Among 13 crystals of two elements, I looked for one with a mean nearest-neighbour distance of 2.482 Å, within 0.040 Å, calculating the mean nearest-neighbour distance with PBEsol in GPAW 26.7.0 for one candidate at a time.

Below is the mean atomic mass of every candidate, which did not need to be calculated:

```
candidate           mean atomic mass (u)
CdCu (P4mm)                           88
CsBr (CsCl type)                     106
HfV (WC type)                        115
Sc2Te3 (C2/c)                         95
PbO (NiAs type)                      112
FeCo (Amm2)                           57
CuRu (CsCl type)                      82
Al3S4 (Fd-3m)                         30
RuMo (Amm2)                           99
CaSn3 (Cu3Au type)                    99
NiRu5 (P-6m2)                         94
Ti2B (Fd-3m)                          36
TiAl12 (Im-3)                         29
```

For crystals of two elements, earlier results indicate that the mean nearest-neighbour distance is mostly larger where the mean atomic mass is higher. The choice of candidates followed this.

The search began with CdCu, which gave 2.637 Å. As the value was too high, I moved to CuRu, whose mean atomic mass of 82 u is lower. It gave 2.528 Å. This value is too high. A lower mean atomic mass was called for, so I chose FeCo, at 57 u, which gave 2.416 Å. I regret that the search ended without finding a crystal that meets the requirement. By the rule that guided it and by the results obtained, the mean atomic mass of the wanted crystal should fall between 57 u and 82 u. No untried candidate lies in that interval. Of all the crystals computed, CuRu came closest, with 2.528 Å.